### Finding the right biaxial strain in its plane for the electron affinity of WMoS4 (single layer)

Which biaxial strain in its plane puts the electron affinity of WMoS4 (single layer) at 4.31 eV, allowing 0.03 eV either way? Runs with PBE in VASP 6.6.1 provide the answer. The calculations could be run only at 0, +1, +2 and +4 %.

At 0 %, the first calculation yields 4.10 eV. Starting at one end of the range gave a value below the target. The search can now only go in one direction. It continues with +2 %. The result there is 4.41 eV. A straight line through the last two runs reaches the target at about +1.4 %. The nearest available setting is +1 %, which gives 4.25 eV. The target of 4.31 eV sits between two neighbouring settings, +1 % and +2 %. Both results stay outside the tolerance. So the search ends without a hit. The closest result belongs to +1 %: 4.25 eV. A straight line between the two points meets the target at about +1.4 %.